## Matching a target in-plane stress in Zr3Au (Pm-3n) by varying the biaxial strain in the (110) plane

We want to find the biaxial strain in the (110) plane at which Zr3Au (Pm-3n) has an in-plane stress of -4.11 GPa, allowing a tolerance of 0.40 GPa. The calculations use PBE in the unnamed code. We were able to run the calculations at -2, -1, +1 and +2 %, and at no other settings.

Starting at -1 %, we obtain -1.94 GPa.

With the value too high, the choice of the next setting follows from the fact that more stretching needs more tensile stress. Accordingly, -2 % is tried next, and it yields -4.10 GPa. With -4.10 GPa at -2 %, the target of -4.11 GPa is reached within the tolerance after two runs.